There are 9 crystals that contain copper to choose from, and the target is a formation energy of -0.262 eV/atom, within 0.010 eV/atom. Each candidate gets its own MACE-MPA-0 calculation in MACE.

Each candidate's mean nearest-neighbour distance has been calculated before, and the values are listed below.

| candidate | structure | mean nearest-neighbour distance (Å) |
|---|---|---|
| TaAlCoCu | P4mm | 2.52 |
| Cu2SnBi | P-6m2 | 2.66 |
| Ti2MnAl2FeCu2 | P-4m2 | 2.57 |
| Al8CoCu2Ru | I4/mmm | 2.47 |
| AlCuAg2 | P3m1 | 2.64 |
| Al4Cu | R-3m | 2.70 |
| Al7Cu | Pmmm | 2.75 |
| InCuO | P4_222 | 2.02 |
| Al2NiCuRu2 | P4mm | 2.54 |

For crystals that contain copper, earlier calculations suggest that the formation energy is mostly higher when the mean nearest-neighbour distance is larger. The choice of candidates follows that trend. A calculation for Al7Cu opens the search and yields -0.017 eV/atom. Too high, then. Next is Al8CoCu2Ru, whose mean nearest-neighbour distance of 2.47 Å is smaller, and it yields -0.281 eV/atom. The last two points suggest, along a straight line, a mean nearest-neighbour distance near 2.49 Å. Among those left, TaAlCoCu is closest at 2.52 Å, and its result is -0.266 eV/atom. This crystal fits, and the search ends here.